# Share of Pt replaced by Au and the lattice parameter a of Pt (fcc)

In this example, runs with r2SCAN in the unnamed plane-wave code are made at different settings of share of Pt replaced by Au until the lattice parameter a of Pt (fcc) lies within 0.009 Å of 4.023 Å. The setting can take only the values 0, 12.5, 50, 75 and 100 %, and each run uses one of these.

At 0 %, the starting point, the result is 3.940 Å. Since the first run sat at the end of the available range and fell short of the target, the remaining candidates all lie on one side. 12.5 % is taken next and yields 3.960 Å.

From a linear estimate based on the last two runs, the target should be reached at roughly 52 %. The nearest available setting is 50 %, so the next run is made there. It gives 4.027 Å. This meets the target of 4.023 Å within the tolerance. The search is complete.